### On the biaxial strain in the (0001) plane at which Si3Ge3N8 (P-6) attains a set mean nearest-neighbour distance

At which biaxial strain in the (0001) plane does the mean nearest-neighbour distance of Si3Ge3N8 (P-6) come to 1.7809 Å, within 0.0010 Å? Calculations with PET-OMat-S, run in UPET, are used to answer this. Runs are restricted to the settings -1.6, -0.8, 0, +0.8 and +1.6 %.

The search begins at 0 %, which gives 1.7748 Å.

So far the result is too low. It is known that stretching a crystal usually moves its atoms apart. The next setting was therefore +0.8 %, which gave 1.7816 Å. The target of 1.7809 Å is met within the tolerance. The search is complete after two runs.